Question: which of 8 crystals that contain gallium reaches a density of states near the Fermi level of 0.43 states/eV per atom, within 0.01 states/eV per atom? Candidates are taken one by one and calculated with r2SCAN-L in VASP. All structures used here come from an earlier relaxation with r2SCAN. The table below gives the known mean atomic mass of each candidate.

```
candidate,structure,mean atomic mass (u)
BaZn3Ga,I4mm,80.64
SrZn3Ga,I4mm,70.70
Zr2GaSb3,P-4m2,102.91
GaInCuO4,R3m,44.58
YGaPt2,P6_3/mmc,137.20
CaZn3Ga,I4mm,61.19
GaInAs2,R-3m,83.60
GaSnH5,Immm,27.64
```

For crystals that contain gallium, earlier results suggest that mean atomic mass and density of states near the Fermi level rise together: a higher mean atomic mass usually means a higher density of states near the Fermi level. This is how the candidates are chosen.

First calculated: GaInCuO4, giving 0.26 states/eV per atom. The result is too low. We move to a crystal with a higher mean atomic mass, GaInAs2 (83.60 u), which gives 0.57 states/eV per atom. Through the last two results a straight line suggests a mean atomic mass near 65.98 u. SrZn3Ga, at 70.70 u, is the nearest of the remaining candidates and gives 0.43 states/eV per atom. That matches the target 0.43 states/eV per atom within the tolerance, and the search ends after three runs.